## Steering the volume per atom of Ru2Si3 (P-4c2) with the biaxial strain in the (001) plane

This search looks for the biaxial strain in the (001) plane that gives Ru2Si3 (P-4c2) a volume per atom of 13.502 Å³, within 0.020 Å³. Each run is a calculation with PBEsol in VASP. Runs were possible at a fixed set of values, namely -0.75, 0, +0.75 and +1.5 %.

We start at 0 %. The result is 13.626 Å³. The result is too high. Basic physics says that stretching a crystal usually gives it more volume. This makes -0.75 % the sensible next setting. It returns 13.508 Å³. That is within the tolerance, so the search ends here.